### On the biaxial strain in the (010) plane required for a prescribed mean nearest-neighbour distance of NbWCN (Pmm2)

The target is a mean nearest-neighbour distance of 2.1569 Å for NbWCN (Pmm2), within 0.0030 Å. The corresponding biaxial strain in the (010) plane is located by a sequence of rev-vdW-DF2 calculations in CP2K. Calculations can be carried out only at -4.5, -3, -1.5 and 0 %.

Starting at 0 %, the calculation returns 2.1918 Å. The current value is too high. It is known that stretching a crystal usually moves its atoms apart. The search therefore moves to −3 %, which yields 2.1554 Å. The target, 2.1569 Å, is thus reached within the tolerance after two runs. The setting at which the value would be exactly 2.1569 Å is estimated by interpolation as about −2.88 %.